The task is to find the biaxial strain in the (001) plane at which the density of Li2Pd7Pt7 (C2) reaches 15.286 g/cm³, within 0.010 g/cm³. This is answered by calculations with PBEsol in VASP. Calculations can be carried out only at the following settings: 0, +0.5, +1 and +1.5 %.

At +1.5 %, the first calculation yields 15.109 g/cm³. The result so far is too low, and since stretching a crystal usually lowers its density, the setting +0.5 % is the appropriate next step. It gives 15.285 g/cm³. This is within the tolerance, and the search ends here.